We have 10 crystals that contain carbon. We want one with a Debye temperature of 607.5 K, give or take 10.0 K. Each candidate is calculated separately with MACE-MPA-0 in MACE 0.3.16. From earlier calculations, we already know the volume per atom of each candidate. Here they are.

```
candidate,structure,volume per atom (Å³)
NbGaC2,R3m,13.531
Hf4C3N,Pm-3m,12.229
ScNbC2,P4/mmm,11.932
TiVC,R3m,11.985
SiGe4C5,Cm,12.080
ZrHf3C4,Pm-3m,12.732
SnC,zinc blende,16.069
VSiC2,P3m1,11.061
CrMoC2,P4/mmm,9.433
WC,WC type,10.234
```

Earlier results for crystals that contain carbon show a trend. Those with a larger volume per atom mostly have a lower Debye temperature. We use this to guide the choice.

1. We start with NbGaC2. The result is 348.7 K.
2. That is too low. So we want a crystal whose volume per atom is smaller. We take WC, with a volume per atom of 10.234 Å³. It gives 613.2 K.

That result falls inside the tolerance. The search ends here with this crystal, after two runs.